The question addressed here is at which pressure the lattice parameter a of BeSO4 (I-4) reaches 4.3644 Å, within 0.0200 Å, and it is answered by PBE calculations in VASP. Calculations are available only at 0, 2, 4, 6 and 8 GPa, so the answer can be given only in terms of these settings.

Starting at 0 GPa, the first run returns 4.6033 Å. The present value is too high. Given that pressure usually shortens the lattice parameters, the appropriate step is towards 2 GPa, and the run at that setting returned 4.4763 Å. A linear estimate from the two latest runs gives about 3.8 GPa for the target, and the nearest available setting, 4 GPa, produces 4.3686 Å. Since this agrees with the target of 4.3644 Å within the tolerance, no further runs are needed.